Problem: which of 15 crystals that contain tantalum has a minimum direct gap of 0.465 eV, within 0.100 eV? The minimum direct gap is calculated with PW91 in SIESTA, one candidate at a time. The crystal structures had been relaxed with PBEsol beforehand. The mean atomic mass is already known for each candidate and is listed below.

<table>
<tr><th>candidate</th><th>mean atomic mass (u)</th></tr>
<tr><td>K2TaNbO6 (R3m)</td><td>45</td></tr>
<tr><td>Ta2O5 (Pmm2)</td><td>63</td></tr>
<tr><td>NaLiTaNbO6 (R3)</td><td>40</td></tr>
<tr><td>Li2TaNbO6 (C2)</td><td>38</td></tr>
<tr><td>Ba2ScTaO6 (P4/mmm)</td><td>60</td></tr>
<tr><td>RbLiTaNbO6 (R3m)</td><td>46</td></tr>
<tr><td>CsLiTaNbO6 (R3m)</td><td>51</td></tr>
<tr><td>TaNbAl2O8 (Cm)</td><td>38</td></tr>
<tr><td>TaCuS3 (Pnma)</td><td>68</td></tr>
<tr><td>TaVO5 (Pm)</td><td>45</td></tr>
<tr><td>Ta2S5 (Pmmn)</td><td>75</td></tr>
<tr><td>TaAlO4 (Cmc2_1)</td><td>45</td></tr>
<tr><td>Ta2O5 (Pmmn)</td><td>63</td></tr>
<tr><td>Li2TaNbO6 (R3)</td><td>38</td></tr>
<tr><td>LaTaO4 (Cmc2_1)</td><td>64</td></tr>
</table>

In earlier results for crystals that contain tantalum, the mean atomic mass and the minimum direct gap mostly move in opposite directions: a higher mean atomic mass, a smaller minimum direct gap. This trend guides the search among the candidates. The first candidate is RbLiTaNbO6. Its minimum direct gap comes out at 2.461 eV. The last result is too high, so the next candidate has a higher mean atomic mass: TaCuS3, with 68 u. It gives 0.415 eV. This crystal meets the target 0.465 eV within the tolerance, so it is the one sought. The search ends after two runs.